Calculations with PBEsol in VASP, done for one candidate at a time, are used to find which of 9 crystals that contain zirconium has a density of 8.6 g/cm³, within 0.2 g/cm³.

For each candidate, the table gives the known mean atomic mass.

| candidate | mean atomic mass (u) |
|---|---|
| Zr2TaN3 (I4/mmm) | 68 |
| ZrZn4Bi2As2 (P4/mmm) | 102 |
| ZrNb2Pb3O9 (Cm) | 70 |
| Sr2ZrMnO6 (P4/mmm) | 42 |
| ZrHfC2 (Imma) | 73 |
| La2ZrPbO6 (R32) | 67 |
| Zr3HfO8 (P-43m) | 48 |
| ZrTaAl12WMo (Pmm2) | 55 |
| ZrAl2Pt (Pmma) | 85 |

For crystals that contain zirconium, earlier results point to a trend: a higher mean atomic mass mostly comes with a higher density. The choice of candidates follows it. A first calculation, for La2ZrPbO6, yields a density of 6.6 g/cm³. This is too low, so a crystal with a higher mean atomic mass comes next: ZrAl2Pt, whose mean atomic mass is 85 u. It gives 8.6 g/cm³. ZrAl2Pt meets the target with 8.6 g/cm³, after two runs.